Sought is the biaxial strain in the (001) plane at which BAs (zinc blende) has a volume per atom of 13.96 Å³, within 0.05 Å³. Calculations with r2SCAN in GPAW 26.7.0 are used. Calculations can be carried out only at -2.4, -1.2, 0, +1.2 and +2.4 %.

Starting at -2.4 %, the result is 13.19 Å³. It is known that stretching a crystal usually gives it more volume. With the current value too low, -1.2 % was therefore chosen next, and 13.44 Å³ was obtained. A straight line through the last two runs reaches the target at about +1.3 %. The nearest available setting is +1.2 %, which gives 13.95 Å³. This result lies within the tolerance of the target value, so no further runs were made.